Controlling the Fermi velocity of IrRu (WC type) through the biaxial strain in the (0001) plane

Which biaxial strain in the (0001) plane brings the Fermi velocity of IrRu (WC type) to 5.818 ×10⁵ m/s, within 0.020 ×10⁵ m/s, was established by successive r2SCAN+rVV10 calculations with VASP. Only the settings -3, -2, -1 and 0 % can be examined, as the runs are restricted to these values.

The first calculation, at 0 %, gives 5.741 ×10⁵ m/s.
With the first run placed at one end of the range of settings and its result too low, the remaining candidates all lay on one side, and the following run, at -2 %, gave 5.935 ×10⁵ m/s.
The straight line connecting the two latest results crosses the target at about -0.8 %, and the nearest available choice, -1 %, gives 5.807 ×10⁵ m/s.
That result falls within the tolerance, which brought the search to an end.